# The share of S replaced by Se at which ZrSn2S6 (single layer) reaches a target formation energy

The question was at which share of S replaced by Se the formation energy of ZrSn2S6 (single layer) comes to -0.79 eV/atom, within 0.01 eV/atom. We answered it with r2SCAN calculations in GPAW 26.7.0. Calculations are available only at 0, 16.7, 50, 83.3 and 100 %.

The initial run at 0 % resulted in -0.90 eV/atom.

At the end of the range, the first run fell short of the target. This leaves only settings on one side as candidates. We therefore turn to 16.7 %. It gives -0.89 eV/atom.

A further step in the same direction, to 50 %, gave -0.84 eV/atom.

A linear estimate from the last two runs places the target near 83 %. We used the nearest available setting, 83.3 %, and obtained -0.79 eV/atom.

This lies within the tolerance of the target value. No further runs are needed.

The table that follows reports each run in the order of calculation.

```
share replaced (%)  formation energy (eV/atom)
0                                        -0.90
16.7                                     -0.89
50                                       -0.84
83.3                                     -0.79
```